The search asks which of 11 crystals of space group Pmn2_1 has a band gap of 2.5 eV, within 0.1 eV. The band gap is calculated with r2SCAN in GPAW, one candidate at a time. The calculations start from crystal structures that had previously been relaxed with PBEsol.

Each candidate's mean atomic mass was already known, and these values are collected below.

| candidate | mean atomic mass (u) |
|---|---|
| AlGaS3 | 38.6 |
| TiPdSi2 | 52.6 |
| NiIrSiGe | 87.9 |
| AlGaO3 | 28.9 |
| AgBiPCl | 95.8 |
| AlGaSe3 | 66.7 |
| K2Na2PCl | 31.8 |
| TaNbO5 | 50.6 |
| LiCuI2 | 81.1 |
| Hf2GaSi | 113.7 |
| Zn2TeSe | 84.3 |

For crystals of space group Pmn2_1, earlier results show that the mean atomic mass and the band gap mostly move in opposite directions, with a higher mean atomic mass usually meaning a smaller band gap. This pattern guided which candidates were tried. The first candidate is AlGaO3, which gives 3.2 eV. To bring the value down, the search turns to TaNbO5, which has a higher mean atomic mass of 50.6 u. Its result is 2.5 eV. This crystal is the one that was looked for, and the search stopped here.